# Determining the biaxial strain in the (0001) plane that yields a target density in GaAlN2 (P3m1)

Calculations with PET-OMAD-S+D3(BJ) in UPET 0.3.1 are used to find the biaxial strain in the (0001) plane at which the density of GaAlN2 (P3m1) matches 4.968 g/cm³, with a tolerance of 0.010 g/cm³. Runs were possible at -2, -1, 0, +1 and +2 % only, and the discussion below is confined to these settings.

A first run is made at 0 %, yielding 4.822 g/cm³.

At -1 %, the calculation gives 4.893 g/cm³. This setting was selected because the preceding value was too low and because stretching a crystal usually lowers its density.

From the last two runs, a linear estimate gives about -2.1 %. Of the available settings, -2 % lies closest, and it yields 4.966 g/cm³.

This is sufficiently close to the target value of 4.968 g/cm³, and the search ends here.

The table that follows records each run in turn, from the first to the last.

<table>
<tr><th>strain (%)</th><th>density (g/cm³)</th></tr>
<tr><td>0</td><td>4.822</td></tr>
<tr><td>-1</td><td>4.893</td></tr>
<tr><td>-2</td><td>4.966</td></tr>
</table>